The aim of this part is to find the strain along [100] under uniaxial stress at which the electronic permittivity of Al3As2P (Imm2) reaches 9.12, to within 0.01, using PBE calculations in VASP 6.6.1. Only the settings -1, 0, +1 and +2 % were available for the runs.

Starting at 0 %, the calculation returns 9.06. This value is lower than the target, and to find out which way to go a second run was made at +2 %, which gives 9.12. This value is sufficiently close to the target, and so no further runs were needed.